Our task is to find the pressure at which KF (rock salt) has an entropy at 298 K of 26.1 J/(K·mol of atoms), within 0.4 J/(K·mol of atoms). Calculations with PBEsol, run in Quantum ESPRESSO 7.5, will answer it. Only the settings 0, 5, 10 and 15 GPa are open to calculation, and no values in between can be tried.

The search opens with a run at 0 GPa, which gives 33.2 J/(K·mol of atoms). Starting at an end of the range gave a value that was too high. That leaves a single direction to search in, and the next choice is 10 GPa. It yields 27.5 J/(K·mol of atoms). Right direction, not far enough. At 15 GPa, one step further, the result is 26.1 J/(K·mol of atoms). That is close enough to the target of 26.1 J/(K·mol of atoms), so we stop.

Here are all the runs from this section, arranged in the order in which they were performed.

| pressure (GPa) | entropy at 298 K (J/(K·mol of atoms)) |
|---|---|
| 0 | 33.2 |
| 10 | 27.5 |
| 15 | 26.1 |